A target minimum direct gap among crystals of space group Pm

We look among 12 crystals of space group Pm for one whose minimum direct gap is 1.022 eV, to within 0.100 eV. Each candidate is calculated separately with PBE in VASP 6.6.1.

For every candidate, the formation energy is available from earlier calculations. They are listed below.

| candidate | formation energy (eV/atom) |
|---|---|
| Si11Ge5 | 0.028 |
| AlGa3In4As2P6 | −0.299 |
| MgCdPb2O4 | −1.398 |
| Zr3TiS2O6 | −2.762 |
| Mg5ZnSe5S | −1.167 |
| ZnCdSn2O4 | −1.156 |
| ZrSi2N4 | −1.003 |
| HfSi5N8 | −1.056 |
| Zr2As3S12N | −0.325 |
| Lu2SiGeO7 | −2.933 |
| Mg3Cd5Te8 | −0.613 |
| Al3InSb4 | −0.141 |

Earlier results for crystals of space group Pm show that those with a higher formation energy mostly have a smaller minimum direct gap. That guides the choice here.

1. Starting with Si11Ge5, we get a minimum direct gap of 0.379 eV.
2. Since that is too low, we pick a crystal with a lower formation energy, namely Mg3Cd5Te8 at −0.613 eV/atom. It gives 1.128 eV.
3. On a straight line through the last two points, the target needs a formation energy of roughly −0.522 eV/atom. Nearest among those left: Zr2As3S12N, at −0.325 eV/atom. It gives 0.958 eV.

That settles it. This crystal is the one looked for.